The search covers 11 crystals of space group Cm, with the aim of finding a minimum direct gap of 1.95 eV (tolerance 0.09 eV). Candidates were calculated one after another with LDA in CP2K. Atomic positions and cell parameters were taken from earlier relaxations with PBE.

The mean atomic mass of each candidate, known beforehand, is listed below.

\begin{tabular}{lr}
\hline
candidate & mean atomic mass (u) \\
\hline
Zn4CdGeO6 & 45.21 \\
MgZnO2 & 30.42 \\
AlGaO3 & 28.94 \\
ZnCd3Se2S2 & 78.08 \\
AlGa2InO6 & 37.72 \\
MgCd3O4 & 53.19 \\
Cd3TeSeS & 95.98 \\
Al3Ga5N8 & 33.85 \\
YAlGa2N4 & 38.92 \\
Zn4TeSeS2 & 66.53 \\
BiSb3Te4Se2 & 124.26 \\
\hline
\end{tabular}

Among crystals of space group Cm, a higher mean atomic mass has mostly gone with a smaller minimum direct gap in earlier results, and the selection was made accordingly. First, Al3Ga5N8 was calculated. The result is 2.53 eV. This is above the target, so a crystal with a higher mean atomic mass was chosen next: MgCd3O4, whose mean atomic mass is 53.19 u. It gives 0.16 eV. A straight line through the last two results puts the target at a mean atomic mass of about 38.58 u. Of the remaining candidates, YAlGa2N4 (38.92 u) comes nearest and gives 1.91 eV. This crystal meets the criterion, and the search stops here.